Which of 10 crystals of two elements has a maximum atomic spin moment of 1.544 μB, within 0.060 μB? Each candidate is calculated in turn. The calculations use PBE in ABINIT.

Earlier calculations give the density of states near the Fermi level of each candidate. The table lists them.

```
candidate    structure  DOS within 0.2 eV of the Fermi level (states/eV per atom)
VN         zinc blende                                                       1.13
CoRu             P-3m1                                                       1.07
RuMo         CsCl type                                                       1.83
CoRu              R-3m                                                       1.40
CoRu         CsCl type                                                       1.73
CoCu         NiAs type                                                       0.99
CoAg              R-3m                                                       1.05
TiS        zinc blende                                                       1.35
Ce3Al         P6_3/mmc                                                       3.38
CoRh           WC type                                                       1.12
```

Earlier results cover crystals of two elements. In them, a smaller maximum atomic spin moment usually accompanies a higher density of states near the Fermi level. That trend guides which candidate comes next. A first calculation for CoAg gives 1.846 μB. The result is too high. Next comes CoRu (R-3m), with a higher density of states near the Fermi level of 1.40 states/eV per atom. Its value is 1.143 μB. A linear estimate from the last two results points to a density of states near the Fermi level near 1.20 states/eV per atom. The closest candidate left is VN, with 1.13 states/eV per atom. Its result is 0.899 μB. With VN, the result drifted away from the target. So the density of states near the Fermi level is only a rough guide. The search goes on. Being too low, this pointed to a crystal with a lower density of states near the Fermi level. The choice was CoRu (P-3m1), with 1.07 states/eV per atom, and it gave 1.563 μB. It matches the target of 1.544 μB. The search stops after four runs.